The biaxial strain in the (0001) plane is to be found at which CdPtF6 (R-3) has a strain normal to the plane of -1.2 %, within 0.2 %. Calculations are done with PBEsol in the unnamed code. Runs are restricted to the settings -2.4, -1.2, +1.2 and +2.4 %.

First, +2.4 % is tried, giving -2.2 %. The value so far is too low. Since a crystal that is stretched in a plane usually gets thinner across it, +1.2 % was run next. It gave -1.1 %. With this, the target of -1.2 % is matched within the tolerance. The search ends here. For exactly -1.2 %, interpolation gives about +1.31 %.